Finding the strain along [100] under uniaxial stress that gives Si5Sn2C (Cmm2) the desired mean nearest-neighbour distance

The search described below seeks the strain along [100] under uniaxial stress at which Si5Sn2C (Cmm2) has a mean nearest-neighbour distance of 2.187 Å, within 0.001 Å, with every run done with PBEsol in GPAW. Runs are available at -3, -2, -1 and 0 % and at no other settings, which means the setting in question can only be one of these.

The first run, at 0 %, gives 2.200 Å. It is known that stretching a crystal usually moves its atoms apart. With the current value too high, this pointed the search toward -1 %, and the run there gave 2.195 Å. From a straight line through the last two runs, the target should be reached at about -2.6 %. The next run is therefore made at -3 %, the nearest setting available, and gives 2.186 Å. The result is within the tolerance of the target, which concludes the search.